This section determines, by rigid-ion Morse calculations in LAMMPS, the biaxial strain in the (001) plane that brings the mean nearest-neighbour distance of Sr2ZrTiO6 (I4/m) to 2.114 Å within 0.001 Å. The set of permitted settings is restricted to -0.75, 0, +0.75 and +1.5 %.

The search begins at 0 %, where the value obtained is 2.123 Å. The setting -0.75 % is chosen next, since the value so far is too high and stretching a crystal usually moves its atoms apart. The calculation at -0.75 % gives 2.114 Å. The result lies within the tolerance, so the search ends here.